Using HSE06 in PySCF, I searched for the biaxial strain in the (001) plane at which the calculated minimum direct gap of Si3Ge (P-4m2) equals 1.307 eV to within 0.007 eV. I took the crystal structures from earlier relaxations performed with PBEsol. Calculations can be carried out only at the following settings: -4.5, -3, -1.5 and 0 %.

The initial calculation at −3 % resulted in 1.396 eV. The result is too high, but one point cannot show the direction of change, so I added a run at −1.5 %. This gave 1.351 eV. A straight line through the last two runs reaches the target at about 0.0 %. The nearest available setting is 0 %, which gave 1.304 eV. The result agrees with the target within the tolerance, and the search was complete after three runs.